PBE calculations in the unnamed plane-wave code locate the thickness of a film with (101) faces that gives NiPt (P4/mmm) a density of states near the Fermi level of 1.787 states/eV per atom, within 0.010 states/eV per atom. We can run calculations only at 4.3, 8.7, 13 and 17.4 Å.

A first calculation at 17.4 Å returns 1.513 states/eV per atom. The search opens at the extreme end of the range, and the result there is too low. That leaves settings on one side only. We run 8.7 Å next and obtain 1.566 states/eV per atom.

Progress is in the right direction but insufficient, so we push on to 4.3 Å. This gives 1.794 states/eV per atom. This lies within the tolerance around the target of 1.787 states/eV per atom, so the search stops after three runs.

The table below gives the full sequence of runs, in the order in which we made them.

| thickness (Å) | DOS within 0.2 eV of the Fermi level (states/eV per atom) |
|---|---|
| 17.4 | 1.513 |
| 8.7 | 1.566 |
| 4.3 | 1.794 |